### Which of the crystals of four elements reaches the wanted minimum direct gap

The question here is which of 12 crystals of four elements has a minimum direct gap of 3.528 eV, within 0.200 eV. The minimum direct gap is calculated for one candidate at a time with HSE06 in the unnamed plane-wave code. These calculations start from structures relaxed in a preceding step with PBEsol.

The following table lists the known mean atomic mass of each candidate.

```
candidate,mean atomic mass (u)
Ba2ZrTiO6 (Pmm2),51
LaScTa2O8 (Cm),56
ZnCu2GeSe4 (I-42m),73
ZnHgSeS (P3m1),94
ZrTlCuN2 (P-4m2),77
Sc2GeTe2Se2 (Imm2),82
Cs2LiSbI6 (Fm-3m),116
Sc3GaIn2N6 (C2/m),43
Zn4HgTe2Se3 (R3m),95
Ba2TaAlO6 (Fm-3m),58
ScTaPb2O6 (Pmm2),74
K2TaBiO6 (Fm-3m),56
```

In earlier results for crystals of four elements, crystals whose mean atomic mass is higher mostly have a minimum direct gap that is smaller, which serves as a guide for the selection.

The first candidate is ZrTlCuN2, whose minimum direct gap comes out as 0.185 eV. This is too low, so the next candidate should have a lower mean atomic mass. The choice is Sc3GaIn2N6, whose mean atomic mass is 43 u, and it gives 3.446 eV. The result matches the target of 3.528 eV within the tolerance, so the search stops with this crystal.